The task is to find which of 13 crystals of space group I4/mmm has a transverse speed of sound of 2.6 km/s, within 0.1 km/s. We shall calculate the transverse speed of sound with PET-OMat-S in UPET 0.3.1, taking one candidate after another.

From earlier calculations we already know the mean nearest-neighbour distance of each candidate:

```
candidate   mean nearest-neighbour distance (Å)
Hf2WC3                                     2.23
NiAgRu2                                    2.62
AlCu3Pt4                                   2.64
Sc2TiS4Cl2                                 2.43
TiCo2Si2                                   2.34
ZrHf2TiN4                                  2.23
Ta2Cu3                                     2.65
Hf2Nb2AlN5                                 2.14
WMo8                                       2.74
AlCo2Cu2                                   2.45
CoNi2Sn6                                   2.69
ScPd7As2                                   2.60
AgRu3                                      2.71
```

Among crystals of space group I4/mmm, a larger mean nearest-neighbour distance has mostly gone with a lower transverse speed of sound in earlier results, and this helps us decide what to try next. The search starts with AlCu3Pt4, for which we obtain 2.0 km/s. The result is below the target, so the next candidate should have a smaller mean nearest-neighbour distance. We choose AlCo2Cu2, with 2.45 Å, and get 2.6 km/s. This is close enough, so this crystal is our answer after two runs.